Target: a density of 5.312 g/cm³ for ZrGeO4 (Pmn2_1), within 0.020 g/cm³. Setting varied: biaxial strain in the (100) plane. Each run is calculated with PBE in Quantum ESPRESSO. The set of permitted settings is limited to -1.5, 0, +1.5 and +3 %.

Starting at 0 %, the run returns 5.521 g/cm³. +1.5 % is chosen next because the value is too high and stretching a crystal usually lowers its density. The calculation returns 5.418 g/cm³. The last two runs define a straight line that meets the target at about +3.0 %. The nearest possible setting, +3 %, yields 5.310 g/cm³. The target of 5.312 g/cm³ is met within the tolerance after three runs.